### Finding the biaxial strain in the (001) plane at which BiSCl (Pnma) reaches a given band gap

In this example, the biaxial strain in the (001) plane is sought at which the band gap of BiSCl (Pnma) reaches 2.124 eV, within 0.004 eV. The question is answered by calculations with r2SCAN+D3(BJ) in VASP 6.6.1. For this question, the settings at which runs can be carried out are -1, -0.5, 0, +0.5 and +1 %, and no others.

A value of 2.163 eV is found in the first run, which is made at 0 %. So far the value is too high. One run is not enough to show which way to go, so the calculation is repeated at +0.5 %, giving 2.142 eV. If a straight line is drawn through the last two results, the target is reached at about +0.93 %. The run is made at the nearest available setting, +1 %, and gives 2.123 eV. With 2.123 eV at +1 %, the target of 2.124 eV is met, after three runs in total.